## Search for a wanted volume per atom among crystals that contain calcium

We look for a crystal with a volume per atom of 12.923 Å³, within 0.600 Å³, among 10 crystals that contain calcium. Candidates are calculated one at a time with PET-MAD-S 1.6, using UPET 0.3.1. For each candidate, the mean atomic mass is already known and is given in the following table.

| candidate | structure | mean atomic mass (u) |
|---|---|---|
| Ca2Ge3Pb3 | P-4m2 | 115.0 |
| CaZnSnSe4 | Aem2 | 77.2 |
| SrCaH4 | Pmc2_1 | 22.0 |
| CaZn4Cu | Cmmm | 60.9 |
| CaTiO3 | Amm2 | 27.2 |
| CaMgTe2Se8 | I-4 | 79.3 |
| CaTiMoO6 | P312 | 31.1 |
| CaCdSn2 | Amm2 | 97.5 |
| CaHg2 | P6/mmm | 147.1 |
| CaZn2Sb2 | P-3m1 | 82.9 |

For crystals that contain calcium, earlier results indicate that the volume per atom is mostly larger where the mean atomic mass is higher. The choice of candidates follows this trend.

1. The first candidate is CaZnSnSe4, and its volume per atom comes out at 28.329 Å³.
2. This is too high, so the next candidate has a lower mean atomic mass: SrCaH4, whose mean atomic mass is 22.0 u. It gives 13.300 Å³.

The result lies within the tolerance, which makes this the crystal the search set out to find.